## Matching a target electron affinity among sheets that contain sulfur

Among 13 sheets that contain sulfur, which one reaches an electron affinity of 5.181 eV, within 0.070 eV? Calculations with LAK in VASP 6.6.1 go through them one at a time.

For every candidate, earlier calculations provide the band gap, listed below.

| candidate | band gap (eV) |
|---|---|
| Pt2SnSe4S2 | 2.05 |
| PtS2 | 2.17 |
| InS | 2.16 |
| HfS2 | 2.05 |
| W3MoS8 | 1.75 |
| AlS | 2.35 |
| Zr2SeS3 | 1.47 |
| GaS | 3.01 |
| Sc2Pb2S5 | 1.28 |
| Bi2S3 | 1.67 |
| Pt2SnTe2Se2S2 | 1.59 |
| Zr2TiSe3S3 | 0.95 |
| SrBiS2F | 1.40 |

The choice is guided by a trend seen earlier for sheets that contain sulfur: those with a larger band gap tend to have a smaller electron affinity.

1. Candidate one is AlS, and it gives 3.292 eV.
2. The result is below the target. Moving to a smaller band gap, we try Zr2TiSe3S3 (0.95 eV), which gives 5.277 eV.
3. Above target. Next is Sc2Pb2S5, chosen for its larger band gap (1.28 eV), and it gives 5.485 eV.
4. Here the rule of thumb fails: Sc2Pb2S5 lands further from the target. Band gap is clearly only part of the picture. The search continues. We were above the target. Following the rule of thumb, we tried Zr2SeS3, whose band gap of 1.47 eV is larger. The result was 5.172 eV.

This crystal fits the target, and the search ends here.